A target ionisation energy among films that contain oxygen

Among 9 films that contain oxygen, I looked for one with an ionisation energy of 6.83 eV, give or take 0.10 eV. Each candidate was calculated separately with PBE in CP2K. Earlier calculations give the following mean nearest-neighbour distance for the candidates:

| candidate | crystal structure | film | mean nearest-neighbour distance (Å) |
|---|---|---|---|
| NaLaO2(001) | I4_1/amd | 11.4 Å | 2.4050 |
| YCuO2(11-20) | R-3m | 7.0 Å | 1.9154 |
| Si2Ge2AsN3O2(100) | – | 10 Å, As at the surface | 1.7588 |
| Y2Te2O(11-20) | P-6m2 | 6.0 Å | 2.6006 |
| Al2Ge2O7(001) | C2/c | 9.1 Å | 1.7582 |
| LaCuO2(11-20) | R-3m | 3.9 Å | 1.9232 |
| TaSi2BiO8(100) | I-4m2 | 6.9 Å | 1.7312 |
| MgO(001) | rock salt | 10.5 Å | 2.1326 |
| Al2O3(0001) | R-3c | 8.7 Å | 1.8056 |

For films that contain oxygen, earlier results suggest that those with a larger mean nearest-neighbour distance mostly have a lower ionisation energy. That helps narrow down which candidate to try.

1. The first candidate is Si2Ge2AsN3O2(100), and its ionisation energy comes out at 5.11 eV.
2. Since the result is below the target, I picked a crystal with a smaller mean nearest-neighbour distance, TaSi2BiO8(100) with 1.7312 Å, and got 6.84 eV.

This crystal fits 6.83 eV, which means the search is over after two runs.